The aim is to find which of 11 films that contain oxygen has an electron affinity of 4.5 eV, to within 0.1 eV. The electron affinity is calculated for one candidate at a time with WC in GPAW. The crystal structures were relaxed beforehand with PBEsol, a different method from the one used for the values here.

Earlier calculations give the following values of band gap for the candidates.

```
candidate,crystal structure,film,band gap (eV)
Zr3Hf2O10(110),–,"7 Å, Hf at the surface",3.3
Si6SeO11(10-11),–,"14 Å, Se at the surface",1.3
AlGaO3(11-20),R3c,9.8 Å,2.3
Si6SO11(10-11),–,"14 Å, S at the surface",1.1
AgAsO2(001),C2,6.3 Å,2.2
Ti3S2O4(001),–,"7 Å, S at the surface",1.0
NaLiAl2O4(010),C2/m,7.1 Å,3.2
TeO2(101),P4_12_12,4.1 Å,2.0
SiO2(10-11),–,"14 Å, O at the surface",2.2
Zr3Sn2O10(110),–,"7 Å, Sn at the surface",2.6
SnO2(001),rutile,8.0 Å,0.6
```

Among films that contain oxygen, a larger band gap has mostly gone with a smaller electron affinity in earlier results. This trend is used to choose which candidate to try.

Zr3Sn2O10(110) is taken first, and its electron affinity is 4.3 eV.

Since the result is below the target, AgAsO2(001) is chosen next for its smaller band gap of 2.2 eV. Its result is 2.9 eV.

With AgAsO2(001) the value drifted away from the target instead of approaching it. This indicates that the band gap is not the whole story, and the search continues. Since the result is below the target, Ti3S2O4(001) is chosen next for its smaller band gap of 1.0 eV. Its result is 5.9 eV.

Drawing a straight line through the two latest results gives a band gap of about 1.6 eV. Si6SeO11(10-11), with 1.3 eV, is the nearest of those remaining and gives 4.5 eV.

This is the crystal that was sought, and the search ends here.